### The mean nearest-neighbour distance of CrAsP (C2/m) as a function of shear strain between [010] and [001]

This brief looks for the shear strain between [010] and [001] at which CrAsP (C2/m) has a mean nearest-neighbour distance of 2.3532 Å, to within 0.0006 Å. The calculations use SevenNet-l3i5 and are run with SevenNet. For reference, the available settings are 0, +1.5, +3 and +4.5 %, and no others.

A first run is made at +1.5 %. The result is 2.3493 Å. With the value too low and only one point so far, we add a run at +4.5 %, which gives 2.3419 Å. A straight line through the last two runs reaches the target at about −0.1 %. The nearest available setting is 0 %, which gives 2.3534 Å. This lies within the tolerance, so the search ends after three runs.